To find the strain along a shortest lattice vector under uniaxial stress at which WMo3S8 (single layer) has a band gap of 1.455 eV (within 0.020 eV), calculations were run with PBE using VASP 6.6.1. The crystal structures had been relaxed with r2SCAN before these calculations were made. Within this data set, results can only be looked up at 0, +1.5, +3 and +4.5 %.

A first run is made at 0 %. It gives 1.637 eV. The search started at one end of the available settings. That first value is too high, so the remaining candidates all lie on one side, and +3 % comes next. Its result is 1.385 eV. From a straight line through the last two points, the target lies at about +2.2 %. The run at +1.5 %, which is closest to that, gives 1.506 eV. No available setting gives a result close enough to 1.455 eV. The target lies between the results of two neighbouring settings, +1.5 % and +3 %, and neither is within the tolerance. +1.5 % comes closest, with 1.506 eV. On a straight line between the two results, the target falls at about +2.1 %.